# A target density among crystals that contain palladium

We're looking among 13 crystals that contain palladium for one with a density of 7.8 g/cm³, give or take 0.4 g/cm³. Each candidate is calculated with PBEsol in VASP, one after the other.

We start with the mean atomic mass, which is known for all of them.

\begin{tabular}{lr}
\hline
candidate & mean atomic mass (u) \\
\hline
LiDyPd4 (F-43m) & 99 \\
PdPt3As8 (R-3) & 108 \\
Pd6SiGe2 (P-6) & 90 \\
V3InCu3Pd (P4mm) & 71 \\
FePd5 (Cm) & 98 \\
ZrTaPd2Si4 (Pm) & 75 \\
CoNiPdRuSi8 (Cm) & 46 \\
Fe2PdPt5 (I4/mmm) & 149 \\
Zr2PdSb3 (P-4m2) & 109 \\
NiPdSi (half-Heusler) & 64 \\
Co2NiPd3Si3 (Pm) & 64 \\
LiPdPt3 (R3m) & 140 \\
Li2PdH2 (I4/mmm) & 24 \\
\hline
\end{tabular}

Earlier results for crystals that contain palladium show that those with a higher mean atomic mass mostly have a higher density. That gives us a way to choose the next candidate.

The first candidate is Fe2PdPt5, which gives 17.4 g/cm³.

Too high. We go to a lower mean atomic mass and take NiPdSi, whose mean atomic mass is 64 u. That gives 7.6 g/cm³.

So this crystal is the match, and the search ends after two runs.